Calculations with RPBE in VASP were used to find the strain along [001] under uniaxial stress at which RuSi (CsCl type) attains a density of 8.50 g/cm³, within 0.01 g/cm³. Results can be obtained at -4.5, -3, -1.5 and 0 %, and at no other settings.

A first run was made at 0 % and gave 8.36 g/cm³. Because stretching a crystal usually lowers its density, a value that is too low indicates on which side the next setting should lie. Accordingly, -3 % was tried, with a result of 8.51 g/cm³. With this, the target was reached to within the tolerance after two runs in total. Interpolation between the runs places exactly 8.50 g/cm³ at about -2.80 %.